The film height of Ge2BiSb3Te8 (single layer) depends on the biaxial strain in its plane. We look for the biaxial strain in its plane that gives 11.169 Å, within 0.010 Å. For this we run PBE calculations in SIESTA. The runs are limited to 0, +0.75, +1.5 and +2.25 %.

A first run at 0 % gives 11.374 Å. The first run used the setting at one end of the range, and its result was too high. Only settings on one side of it are left. The next run uses +0.75 %. It gives 11.299 Å. Draw a straight line through the last two results. It meets the target near +2.05 %. The closest setting we can use is +2.25 %, which gives 11.143 Å. The results at +0.75 % and +2.25 % lie on either side of the target. A run at +1.5 %, between them, gives 11.215 Å. The target, 11.169 Å, falls between the results for +1.5 % and +2.25 %. No setting lies between these two. Neither result is close enough. The best available is +2.25 %, which gives 11.143 Å. Linear interpolation puts the target at about +1.98 %.